# Searching films that contain zinc for a given ionisation energy

Aim: among 14 films that contain zinc, find one with an ionisation energy of 5.85 eV, within 0.04 eV. Candidates are calculated one by one with r2SCAN in VASP. The structures had been relaxed beforehand with PBE.

From earlier calculations, the candidates have the following values of band gap.

| candidate | crystal structure | film | band gap (eV) |
|---|---|---|---|
| MgZn4S5(11-20) | – | 8 Å, S at the surface | 3.17 |
| ZnAs(001) | Pbca | 7.6 Å | 1.13 |
| MgZnO2(11-20) | R3m | 9.8 Å | 2.32 |
| ZnSnO3(100) | C2/m | 12.6 Å | 1.14 |
| ZnSiN2(11-20) | R3m | 9.3 Å | 1.45 |
| Zn2Hg3Te4Se(010) | Cm | 9.0 Å | 1.17 |
| ZnCdSeS(11-20) | P3m1 | 4.1 Å | 2.92 |
| ZnSe(110) | zinc blende | 16.2 Å | 2.05 |
| ZnS(11-20) | R3m | 7.7 Å | 3.09 |
| ZnCd2SeS2(11-20) | P3m1 | 8.3 Å | 2.10 |
| ZnO(10-10) | wurtzite | 8.5 Å | 1.38 |
| Zn2SeS(10-10) | P6_3mc | 10.3 Å | 1.84 |
| MgZnSeS(11-20) | P3m1 | 8.1 Å | 3.13 |
| Mg2Zn8Te5S5(11-20) | – | 8 Å, Te at the surface | 2.77 |

Among films that contain zinc, a larger band gap has mostly gone with a higher ionisation energy in earlier results. The search uses this as a guide, within films that contain zinc.

The search starts with Zn2Hg3Te4Se(010), whose ionisation energy comes out at 5.37 eV. The result falls short. Choosing a larger band gap leads to ZnCd2SeS2(11-20) (2.10 eV), which gives 6.21 eV. A straight line through the two latest results meets the target at a band gap of about 1.70 eV. Zn2SeS(10-10) (1.84 eV) is the nearest still untried, and it gives 5.85 eV. That result meets the target of 5.85 eV, and the search stops after three runs.